Locating a given minimum direct gap among crystals of four elements

The question addressed was which of 10 crystals of four elements would have a minimum direct gap of 3.78 eV with a tolerance of 0.10 eV. Calculations with PBE in GPAW 26.7.0 were performed on one candidate at a time.

The table below gives the formation energy of every candidate, as known from previous calculations.

```
candidate    structure  formation energy (eV/atom)
Sc2BeP2Se        P-6m2                      -0.922
Ba2NaLiBi2       P-62m                      -0.798
Sc2AlInN4         Cmmm                      -1.054
SrCaHf2O6       P4/mmm                      -3.229
Sr7CaZr8O24      Pm-3m                      -3.246
MgZn3Cd2O6          Cm                      -1.467
Ge2As2Te4S          Cm                      -0.024
Ba2TiSnO6         P4mm                      -2.622
Li3PSe2S2         Fmm2                      -0.848
SnPb5Se2S4        C2/m                      -0.522
```

In earlier results for crystals of four elements, crystals whose formation energy was higher mostly had a smaller minimum direct gap. Candidates were chosen with this in mind.

1. The first calculation, for Sc2BeP2Se, yielded 1.32 eV.
2. Being too low, the result led to the choice of SrCaHf2O6, a crystal with a lower formation energy of -3.229 eV/atom, which yielded 3.76 eV.

This crystal satisfied the requirement of 3.78 eV, and the search closed after two runs.